At which strain along [11-20] under uniaxial stress does the transverse strain of SiSn (P-3m1) reach -0.23 %, within 0.05 %? We answer this with SG4 calculations in VASP 6.6.1. Calculations are available only at -2, -1, +1 and +2 %.

A first calculation at +2 % yields -0.49 %. With the value too low, the next step follows from physics: a crystal that is stretched in one direction usually shrinks across it. Hence -1 %, giving 0.23 %. A straight line through the last two runs reaches the target at about +0.9 %. The nearest available setting, +1 %, gives -0.24 %. The result lies within tolerance, so the search stops after three runs.